The question in this section is which of 11 crystals that contain bismuth has an elastic constant C11 of 93.41 GPa, to within 4.00 GPa. The elastic constant C11 was calculated one candidate at a time with PET-OMAD-S in UPET 0.3.1.

Earlier calculations give the mean nearest-neighbour distance for every candidate, as shown in the following table.

```
candidate          mean nearest-neighbour distance (Å)
Ga3BiP2 (I-4m2)                                   2.44
Al5BiSb4 (I-4m2)                                  2.68
Ga3Bi2Sb (P3m1)                                   2.69
Ga3BiN2 (I-4m2)                                   2.15
BiVO4 (P4/nbm)                                    1.85
Ga3BiAs2 (I-4m2)                                  2.52
Pd2SnBi (P-6m2)                                   2.75
BiSbO4 (I4_1/a)                                   2.00
CsBiTe2 (R-3m)                                    3.30
Sr6BiSbN2 (Fm-3m)                                 2.79
In2BBi2P (I-4m2)                                  2.50
```

The choice of candidates was guided by earlier results for crystals that contain bismuth, in which a larger mean nearest-neighbour distance is mostly accompanied by a lower elastic constant C11. For the first candidate, Ga3BiP2, the elastic constant C11 is 101.11 GPa. Since the result is too high, I moved to Ga3BiAs2, whose mean nearest-neighbour distance is larger at 2.52 Å, and this gives 97.20 GPa. Since this is within the tolerance, the search ended here with the crystal that was being looked for, having needed two runs.